## A computational search of crystals that contain tin for a specified band gap

This search targets a band gap of 1.270 eV, within 0.100 eV, among 9 crystals that contain tin. Each candidate is calculated separately with optB88-vdW in VASP 6.6.1. These calculations start from structures relaxed with rVV10. Known values of mean atomic mass for the candidates are as follows.

```
candidate         mean atomic mass (u)
SnPbTeSe (R3m)                     133
GeSnF4 (P2_1)                       45
Ge4Sn4Te9S3 (P1)                   100
Ge2SnPbF8 (P1)                      52
MoSn4S10 (P-3m1)                    59
GeSnS3 (P2_1/c)                     58
GeSnTe2 (Pmn2_1)                   112
GeSnTeSe (R3m)                      99
CdSn5O6 (Pm)                        67
```

Prior data on crystals that contain tin link a higher mean atomic mass with a smaller band gap in most cases. This relation directs the search. For Ge2SnPbF8, the first candidate, the band gap comes out as 3.829 eV. The result exceeds the target. We turn to Ge4Sn4Te9S3, whose mean atomic mass is higher at 100 u, and obtain 0.297 eV. Since the value lies below the target, we choose CdSn5O6, a crystal with a lower mean atomic mass (67 u). It returns 0.976 eV. Linear estimation gives a mean atomic mass of about 53 u for the target. Among the candidates left, GeSnS3 lies nearest at 58 u, and its result is 1.206 eV. The search ends with GeSnS3, whose result of 1.206 eV matches 1.270 eV after four runs.